Searching crystals that contain copper for a target formation energy

We search 11 crystals that contain copper for one with a formation energy of -2.074 eV/atom, within 0.080 eV/atom, and calculate each candidate in turn with PBEsol in Quantum ESPRESSO 7.5.

Previous calculations supply the mean nearest-neighbour distance for all candidates. We list them here.

```
candidate	structure	mean nearest-neighbour distance (Å)
NiCu3	I4/mmm	2.4868
ScAlCdCu	F-43m	2.7906
InCuBr4	R-3m	2.3601
In5CuTe8	C2	2.7170
Ca3FeCu2O6	P4/mmm	2.0420
Na2NbCuO4	P-6m2	2.0138
Ni6Cu2AuSn3	P-3m1	2.5392
LiIn2CuF8	C2/m	2.0601
BaSrFeCuO6	F-43m	2.0565
Li2CuAs	Heusler	2.5633
Ta2InCuO6	R32	2.0658
```

For crystals that contain copper, earlier results link a larger mean nearest-neighbour distance to a higher formation energy in most cases, and we pick candidates accordingly.

First comes LiIn2CuF8, with a result of -2.282 eV/atom. We need a higher result, so we take InCuBr4, with a larger mean nearest-neighbour distance of 2.3601 Å. The calculation gives -0.528 eV/atom. From the last two points, a straight line gave about 2.0957 Å for the mean nearest-neighbour distance at the target. Ta2InCuO6, with 2.0658 Å, was nearest among those left and gave -2.037 eV/atom. This crystal matches the target of -2.074 eV/atom, and the search ends.